The question is at what biaxial strain in the (100) plane the band gap of Ca4SnPbO8 (P2/m) reaches 1.948 eV, to within 0.008 eV. It is answered by calculations with PBE in VASP 6.6.1. We can run at -3, -2, -1 and 0 % and at no other settings.

First run at 0 %: 1.933 eV. Value too low on the first run, at the limit of the range. With only one side left to try, -2 % is the obvious next step. It returns 2.011 eV. The target lies between the results at -2 % and 0 %, so the next run is at -1 %, between the two. It gives 1.974 eV. Search ends without a match. The target of 1.948 eV falls between the results for -1 % and 0 %, adjacent settings, and both miss by more than the tolerance. Best available: 0 %, giving 1.933 eV. Linear interpolation puts the target at roughly -0.4 %.